To find a crystal with a surface energy of 1.8 J/m² (within 0.1 J/m²) among 13 films that contain germanium, I ran PET-MAD-S 1.6+D3(BJ) calculations in UPET, one candidate after another.

The candidates' mean nearest-neighbour distances, from calculations done earlier, are set out in this table:

```
candidate       crystal structure    film  mean nearest-neighbour distance (Å)
Ge3N4(0001)                P6_3/m   4.7 Å                               1.7775
SiGeO4(010)                  Cmmm  12.3 Å                               1.7867
TiPtGe(110)          half-Heusler   8.4 Å                               2.5119
RuGe(001)                   P2_13  12.0 Å                               2.4611
Al4GeO8(001)                 C2/m  22.7 Å                               1.7832
Ag2GeS3(010)               Cmc2_1   3.5 Å                               2.2484
HfGeO4(100)                 I-4m2   3.9 Å                               1.8588
Si2GeN4(010)               P2_1/m   7.4 Å                               1.6978
Ru2SiGe(100)                 P2_1   9.5 Å                               2.4356
CsGeBr2Cl(010)                 Cm  16.0 Å                               2.6989
GeO2(100)                  rutile   8.9 Å                               1.8427
ZrGeTe4(110)               Cmc2_1   3.9 Å                               2.6942
Mg2Ge(110)           antifluorite   9.0 Å                               2.6938
```

For films that contain germanium, previous results suggest that where the mean nearest-neighbour distance is larger, the surface energy is mostly lower. I let that guide the search.

I started with Al4GeO8(001), which came out at 2.0 J/m².

Since the result is above the target, I picked HfGeO4(100), whose mean nearest-neighbour distance is larger, at 1.8588 Å. It came out at 1.0 J/m².

A linear estimate based on the last two runs points to a mean nearest-neighbour distance of about 1.7983 Å, so I took SiGeO4(010), whose mean nearest-neighbour distance of 1.7867 Å is the nearest remaining. It gave 1.5 J/m².

I've come to the end of the search without finding a match. Going by the results so far and the rule we've been searching by, the crystal we want should have a mean nearest-neighbour distance between 1.7832 Å and 1.7867 Å, but none of the candidates I haven't yet tried falls in that range. Over three runs in all, the nearest I got was Al4GeO8(001), at 2.0 J/m².